### Tuning the minimum direct gap of AlGaIn2O6 (P-6m2) by strain along [0001] under uniaxial stress

For AlGaIn2O6 (P-6m2), the minimum direct gap should reach 2.720 eV, give or take 0.005 eV. The setting varied is the strain along [0001] under uniaxial stress, and each run uses rSCAN in GPAW 26.7.0. The structures used here come from an earlier relaxation with PBEsol. Runs are available only at the following settings: 0, +0.75, +1.5 and +2.25 %.

At 0 %, the starting point, the result is 2.748 eV. A first run at the edge of the range gave too high a value. There is nothing further out to try, so the search moves inward to +0.75 %, which yields 2.717 eV. This is close enough to 2.720 eV, so no further runs are needed.